# CuAu7 (C2/m): locating the biaxial strain in the (100) plane that yields a chosen mean nearest-neighbour distance

For CuAu7 (C2/m), the biaxial strain in the (100) plane is sought at which the mean nearest-neighbour distance equals 2.7686 Å to within 0.0020 Å. The mean nearest-neighbour distance is calculated with EAM using LAMMPS. No settings other than 0, +1, +2 and +3 % could be computed in this series.

The series began at 0 %, with a result of 2.7879 Å. Because the first run was made at the extreme setting and its result was too high, the search can proceed in one direction only. The run at +2 % followed and gave 2.7737 Å. The last two results, joined by a straight line, indicate roughly +2.7 %. At +3 %, the closest setting, the result was 2.7650 Å. The target of 2.7686 Å is bracketed by the results for +2 % and +3 %, which are neighbours among the available settings. Both miss the tolerance, so no setting is accepted. The result for +3 % is the closest, at 2.7650 Å. By linear interpolation the target would be reached at about +2.6 %.